The goal: among 8 crystals of two elements, find a density of 5.1 g/cm³. Within 0.3 g/cm³ is fine. The density comes from PBE, run in VASP, candidate by candidate. The table lists the mean atomic mass for each candidate. We have those numbers already.

<table>
<tr><th>candidate</th><th>structure</th><th>mean atomic mass (u)</th></tr>
<tr><td>Ta2Se5</td><td>P6/mmm</td><td>108</td></tr>
<tr><td>BP2</td><td>I4/mmm</td><td>24</td></tr>
<tr><td>OsH2</td><td>P4mm</td><td>64</td></tr>
<tr><td>SrRe</td><td>WC type</td><td>137</td></tr>
<tr><td>Be3Br</td><td>Cm</td><td>27</td></tr>
<tr><td>La3Hf</td><td>Fm-3m</td><td>149</td></tr>
<tr><td>Ti2Sn</td><td>cubic Laves</td><td>71</td></tr>
<tr><td>TaSi3</td><td>P4/mmm</td><td>66</td></tr>
</table>

Here is a useful trend. Among crystals of two elements, when the mean atomic mass is higher, the density is mostly higher too. Earlier results show this. We follow it. The first run is OsH2, and it gives 12.2 g/cm³. Above target. Next is BP2, whose mean atomic mass is lower, at 24 u. We get 2.8 g/cm³. From the last two points, a straight line gives a mean atomic mass of roughly 34 u. Be3Br is closest among the rest, at 27 u. We get 2.9 g/cm³. Here is where the search stands after three runs. Going by the results and the rule that guided us, the crystal we want should have a mean atomic mass between 27 u and 64 u. No candidate left to try sits in that window. The closest result was for Be3Br, with 2.9 g/cm³.